The task is to pick from 8 films with (010) faces the one whose electron affinity comes within 0.04 eV of 3.63 eV. Calculations with MS2 in GPAW 26.7.0 are run for one candidate at a time. The calculations were done on structures relaxed beforehand with a separate method, PBEsol.

For each candidate, the band gap has been calculated before, and we gather these values in the table below.

\begin{tabular}{lrrr}
\hline
candidate & crystal structure & film & band gap (eV) \\
\hline
ZnGeN2(010) & Pna2\_1 & 9.6 Å & 1.77 \\
AlGaAsP(010) & Pmc2\_1 & 20.4 Å & 1.32 \\
Ge3SnTe4(010) & Cm & 6.3 Å & 0.33 \\
Ga3InP4(010) & Cm & 9.8 Å & 1.19 \\
GaAlAs2(010) & Cm & 6.0 Å & 0.41 \\
CsRbSiI5Br(010) & Imm2 & 7.9 Å & 1.15 \\
GaIn3As2P2(010) & Cm & 4.2 Å & 1.79 \\
RbBSe3(010) & P2\_1/c & 6.1 Å & 2.38 \\
\hline
\end{tabular}

Earlier results for films with (010) faces show that band gap and electron affinity mostly move in opposite directions, so that a larger band gap tends to go with a smaller value of electron affinity. We use this to guide the choice among the candidates.

1. We start with Ga3InP4(010), for which the calculation gives 4.33 eV.
2. This is too high, so we turn to a crystal with a larger band gap: GaIn3As2P2(010), whose band gap is 1.79 eV. It gives 3.63 eV.

This crystal is therefore the one we were looking for.